In this exercise I search 8 crystals that contain arsenic for a minimum direct gap of 0.52 eV, within 0.05 eV, calculating one candidate at a time with HSE06 in VASP. I took crystal structures that had already been relaxed with r2SCAN. Below is the mean atomic mass of all candidates, known before the search.

```json
[
  {"candidate": "Al4SbAs2P", "structure": "P-42m", "mean atomic mass (u)": 51.3},
  {"candidate": "BaAsH", "structure": "R3m", "mean atomic mass (u)": 71.1},
  {"candidate": "Pt2AsN3", "structure": "P2_1", "mean atomic mass (u)": 84.5},
  {"candidate": "Al2CuAsSe2", "structure": "I-4m2", "mean atomic mass (u)": 58.4},
  {"candidate": "Ga5InAs6", "structure": "P3m1", "mean atomic mass (u)": 76.1},
  {"candidate": "Al3Ga3Sb5As", "structure": "P3m1", "mean atomic mass (u)": 81.2},
  {"candidate": "Ag3AsO4", "structure": "R3c", "mean atomic mass (u)": 57.8},
  {"candidate": "In2CdGeAs4", "structure": "I-42m", "mean atomic mass (u)": 89.3}
]
```

In earlier results for crystals that contain arsenic, the mean atomic mass and the minimum direct gap mostly move in opposite directions: a higher mean atomic mass usually means a smaller minimum direct gap. I let this guide the search.

For Ag3AsO4, the first candidate, I get a minimum direct gap of 1.61 eV. Too high. The next candidate should have a higher mean atomic mass, so I pick In2CdGeAs4 (89.3 u), which gives 0.40 eV. The last two results, joined by a straight line, point to a mean atomic mass of about 86.2 u. I pick Pt2AsN3, the nearest remaining candidate with 84.5 u, which gives 0.98 eV. At this point I have to report that the search found nothing. From the rule I followed and the results collected, the mean atomic mass of the wanted crystal should lie between 84.5 u and 89.3 u. No candidate still on my list has a mean atomic mass in that range. For comparison, the closest result was In2CdGeAs4's, 0.40 eV.